Here we search for the biaxial strain in the (0001) plane that gives HfSiO4 (P-6m2) a minimum direct gap of 4.903 eV, with a tolerance of 0.020 eV, by running AM05 calculations in Quantum ESPRESSO. The geometry of each crystal comes from an earlier relaxation with PBEsol, a separate method. Runs are available at -4.5, -3, -1.5 and 0 % and at no other settings.

To begin, we try 0 %. The result is 4.977 eV. The value from the first run, made at the end of the range, is too high. The remaining settings all lie on one side, so -1.5 % comes next. It yields 4.908 eV. This result is close enough to the target, so the search stops after two runs.